The aim is to find, among 9 crystals of space group Cm that contain sulfur, one with a density of 9.2 g/cm³, within 0.1 g/cm³. We calculate the density for one candidate at a time with rev-vdW-DF2 in VASP.

We already have the mean atomic mass for all candidates, as shown here:

| candidate | mean atomic mass (u) |
|---|---|
| Cd3HgS4 | 83.26 |
| HfPtSe2S2 | 99.27 |
| Bi3SbTe4S2 | 132.32 |
| W3Te5S | 135.73 |
| ZrHf2Te3Se2S | 113.45 |
| Mo2Te3S | 101.13 |
| WMoS4 | 68.01 |
| GeSnSb4Te2S6 | 80.42 |
| BiSb3S8 | 69.23 |

Since earlier results for crystals of space group Cm that contain sulfur show a higher mean atomic mass mostly going with a higher density, the search follows that pattern when choosing candidates. A first calculation for ZrHf2Te3Se2S gives a density of 6.9 g/cm³. The result is below the target, so the next candidate should have a higher mean atomic mass. W3Te5S, with 135.73 u, comes out at 9.2 g/cm³. W3Te5S meets the target with 9.2 g/cm³, after two runs.